Finding a target band gap among crystals of space group P6_422

Goal: a band gap of 4.004 eV, to within 0.300 eV. The candidates are 11 crystals of space group P6_422. r2SCAN calculations in GPAW 26.7.0 are run for one at a time. Each candidate has a known mean nearest-neighbour distance. These values come from earlier calculations and are listed below.

| candidate | mean nearest-neighbour distance (Å) |
|---|---|
| TaRu2 | 2.6509 |
| TaIr2 | 2.6773 |
| VSi2 | 2.4786 |
| CrSi2 | 2.4565 |
| CdTe | 2.8640 |
| SiO2 | 1.6170 |
| ZnTe | 2.6825 |
| CO2 | 1.3852 |
| GeO2 | 1.7395 |
| NbSi2 | 2.5777 |
| MoSi2 | 2.5586 |

A rule from earlier results applies to crystals of space group P6_422. Those with a larger mean nearest-neighbour distance mostly have a smaller band gap. So the mean nearest-neighbour distance guides the choice.

For VSi2, the first candidate, the calculation gives 0.000 eV. Too low. We move to a smaller mean nearest-neighbour distance and pick GeO2 (1.7395 Å). The result is 3.842 eV. That is close enough to 4.004 eV. The search ends after two runs.